### Selecting from crystals of four elements by effective electron mass

This search identifies, among 8 crystals of four elements, a crystal whose effective electron mass equals 0.37 mₑ within 0.03 mₑ, calculating one candidate at a time (AK13, VASP). The calculations use structures previously relaxed with r2SCAN. Each candidate's band gap, taken from earlier calculations, is listed in the table.

| candidate | band gap (eV) |
|---|---|
| AlGa3InN5 (R3m) | 1.468 |
| AlGa3InSb5 (R3m) | 0.377 |
| MgPbAsP (I2_12_12_1) | 0.909 |
| B7Sb2As2P3 (R3m) | 0.861 |
| AlGa3InP5 (R3m) | 2.043 |
| Pb4TeSO10 (Cm) | 2.374 |
| AlGa3InAs5 (R3m) | 0.958 |
| Al2CuAgO4 (P-6m2) | 1.368 |

Earlier results show that crystals of four elements with a larger band gap mostly have a larger effective electron mass. The selection follows this trend.

The calculation begins with Pb4TeSO10 and yields 0.73 mₑ.

The result exceeds the target. Next is Al2CuAgO4, with a smaller band gap of 1.368 eV, which yields 0.88 mₑ.

The result of Al2CuAgO4 moved away from the target, against the rule of thumb, so the band gap is not all that counts. The search continues. To lower the result, the next candidate has a smaller band gap: AlGa3InSb5 at 0.377 eV, yielding 0.04 mₑ.

Linear estimation suggests a band gap of about 0.766 eV. Among those left, B7Sb2As2P3 (0.861 eV) is closest, with a result of 0.38 mₑ.

With this result, the crystal matching 0.37 mₑ is found.